In this example, the pressure is sought at which the lattice parameter a of MgScSe2I (I-4m2) reaches 4.08 Å, within 0.01 Å. The question is answered by calculations with r2SCAN in VASP 6.6.1. For this question, the settings at which runs can be carried out are 0, 1.5, 3, 4.5 and 6 GPa, and no others.

First, the calculation is run at 3 GPa, giving 4.18 Å.

A value that is too high has been obtained. As pressure usually shortens the lattice parameters, the next run is made at 6 GPa. This run yields 4.08 Å.

The difference from the target, 4.08 Å, is now within the tolerance, so the search can be ended.